Search among crystals that contain chlorine for a set static permittivity

The search covers 10 crystals that contain chlorine, and ends when a candidate with a static permittivity of 38.6, within 0.8, is found. Each PBEsol calculation is done in VASP.

The candidates and their minimum direct gap, taken from earlier calculations, are shown below.

| candidate | minimum direct gap (eV) |
|---|---|
| CsKCl2 (R-3m) | 4.91 |
| AgCl (CsCl type) | 2.27 |
| Sr3PCl3 (Pm-3m) | 1.47 |
| Cs3RbCl4 (Im-3m) | 4.96 |
| TiBN2Cl (I-4m2) | 1.41 |
| Cs2AgAsCl6 (Fm-3m) | 2.24 |
| Cs2PtCl4 (P4/mmm) | 2.07 |
| Cs2LiLaCl6 (Fm-3m) | 4.83 |
| Na3BrCl2 (I4/mmm) | 4.56 |
| PbBiClO2 (Cmcm) | 1.97 |

The choice is guided by earlier results for crystals that contain chlorine: in these, the static permittivity is mostly lower where the minimum direct gap is larger.

The search starts with Cs2AgAsCl6, which gives 13.2.

As the result is too low, the search moves to a smaller minimum direct gap, choosing TiBN2Cl (1.41 eV). This gives 38.6.

With this result the crystal sought has been found, and the search ends.